**Searching crystals of space group Imm2 for a wanted volume per atom**

I am looking for a crystal among 11 crystals of space group Imm2 whose volume per atom is 20.859 Å³, within 0.800 Å³. Each candidate is calculated in turn with r2SCAN in VASP 6.6.1. For all candidates the mean atomic mass is known in advance:

```
candidate   mean atomic mass (u)
AlWMo2                    100.68
GePb5C4                   115.67
Cd5TeSe3S                  95.86
CsRbSiI5Br                106.76
MgZnW2N4                   64.17
Ga3AsP2                    57.67
Hf2SiGeO8                  48.81
Sr2RuS2O2                  53.20
TaV3B4                     47.13
Ga3P2N                     47.52
Ga5SbAs2P2                 68.22
```

For crystals of space group Imm2, those whose mean atomic mass is higher have mostly had a volume per atom that is larger as well, according to earlier results. That guides which candidate comes next.

The first candidate is Cd5TeSe3S, and its volume per atom comes out as 29.363 Å³. The result is above the target. I turn to a crystal with a lower mean atomic mass, Ga5SbAs2P2 (68.22 u), which gives 22.848 Å³. A linear estimate from the last two results gives a mean atomic mass of about 59.78 u. The closest remaining candidate is Ga3AsP2 (57.67 u). Its result is 21.018 Å³. So this is the crystal that fits the target of 20.859 Å³. The search ends after three runs.